Which of 13 crystals of four elements has a maximum zone-centre phonon frequency without LO shift of 600.89 cm⁻¹, within 20.00 cm⁻¹? To find out, we calculate the maximum zone-centre phonon frequency without LO shift for one candidate after another with MACE-MPA-0 in MACE. Below is the volume per atom of every candidate as obtained in earlier calculations.

\begin{tabular}{lrr}
\hline
candidate & structure & volume per atom (Å³) \\
\hline
ZrSi2GeO8 & I-4 & 9.89 \\
LaTiAl2O6 & P4/nbm & 10.38 \\
Ba2SrZr3O9 & P-3m1 & 15.21 \\
K2ReBr3Cl3 & R3m & 31.63 \\
Mg2SiSnN4 & I-4 & 12.61 \\
La2AlRuO6 & R-3 & 11.98 \\
ZnSiCS & P3m1 & 14.54 \\
Ga3InB4O12 & R32 & 9.76 \\
TaGaN2O & C2/m & 12.38 \\
ZrTa2NbO8 & P-4m2 & 11.00 \\
KLaSn2O6 & I-42m & 13.64 \\
Li2GaInO4 & P2/m & 10.23 \\
CdCuPb2O4 & P4/mmm & 17.03 \\
\hline
\end{tabular}

Among crystals of four elements, a larger volume per atom has mostly gone together with a lower maximum zone-centre phonon frequency without LO shift in earlier results. We use this to choose the next candidate.

For Mg2SiSnN4, the first candidate, the calculation yields 699.71 cm⁻¹. That is too high, so a crystal with a larger volume per atom is next: Ba2SrZr3O9, whose volume per atom is 15.21 Å³. It gives 762.05 cm⁻¹. With Ba2SrZr3O9 the value moved the wrong way, so factors other than the volume per atom must play a part. The search goes on. Because the result is too high, we choose CdCuPb2O4 next, whose volume per atom of 17.03 Å³ is larger. Its value is 591.13 cm⁻¹. This crystal therefore fulfils the search, which ends after three runs.